Among 8 crystals of space group R3, which has an effective hole mass of 2.01 mₑ, within 0.05 mₑ? To find out, we calculated the effective hole mass of one candidate at a time with LDA in GPAW 26.7.0. All structures were taken from an earlier relaxation with r2SCAN. Earlier calculations give the band gap of every candidate. These values are collected in the table below.

| candidate | band gap (eV) |
|---|---|
| ScAlGa2O6 | 3.6 |
| LuAlGa2S6 | 1.1 |
| Sc2GaInS6 | 1.5 |
| LuAlGa2O6 | 3.1 |
| AlGa3O6 | 3.4 |
| Sc2GaInSe6 | 0.9 |
| Zn2SiSnO6 | 2.1 |
| LuAlGa2Se6 | 0.4 |

Among crystals of space group R3, a larger band gap mostly goes with a larger effective hole mass, according to earlier results. This guides which candidate to try next. We started with Sc2GaInSe6, which gives 0.80 mₑ. The result falls short of the target, which points to a crystal with a larger band gap. For LuAlGa2O6, with 3.1 eV, the value is 1.99 mₑ. This crystal satisfies the target of 2.01 mₑ, which ends the search.